We looked for a crystal among 9 crystals that contain carbon whose exciton binding energy is 4.684 eV, with a tolerance of 0.100 eV. Each candidate was calculated in turn with G0W0+BSE in VASP 6.6.1. We did not relax the structures in this step. They had already been relaxed with r2SCAN+rVV10. The table below lists the refractive index at 589 nm with excitons of each candidate, taken from earlier calculations.

| candidate | structure | refractive index at 589 nm, with excitons |
|---|---|---|
| CO2 | Pa-3 | 1.470 |
| Se2C | Pa-3 | 2.075 |
| Se2C | rutile | 2.134 |
| CO2 | Cmce | 1.486 |
| CO2 | P4_2/mnm | 1.480 |
| CO2 | rutile | 1.486 |
| CS2 | rutile | 1.898 |
| Se2C | Pna2_1 | 2.127 |
| Se2C | Pnma | 2.138 |

Earlier results for crystals that contain carbon show that those with a higher refractive index at 589 nm with excitons mostly have a smaller exciton binding energy. We used this to guide which candidate to try.

The first candidate is Se2C (rutile), and its exciton binding energy comes out as 1.467 eV.

Since this is too low, the next candidate should have a lower refractive index at 589 nm with excitons. We chose CO2 (P4_2/mnm) (1.480) and got 4.692 eV.

This matches 4.684 eV within the tolerance, so the search is over.